## Finding the share of Ga replaced by Al that gives Ga4Te2SeS (single layer) a set lattice parameter b

Using MACE-MPA-0 in MACE, we searched for the share of Ga replaced by Al giving a lattice parameter b of 6.7377 Å for Ga4Te2SeS (single layer), to within 0.0030 Å. Runs were possible only at 0, 25, 50, 75 and 100 %.

Starting at 0 %, we obtained 6.8055 Å. With the first run at one end of the range and its value too high, the remaining settings all lay on one side. We ran 25 % next and obtained 6.7948 Å. The direction was right but the step too small, so we tried 75 %. This gave 6.7673 Å. Moving further in the same direction, we ran at 100 % and obtained 6.7390 Å. This met the target of 6.7377 Å within the tolerance after four runs in total.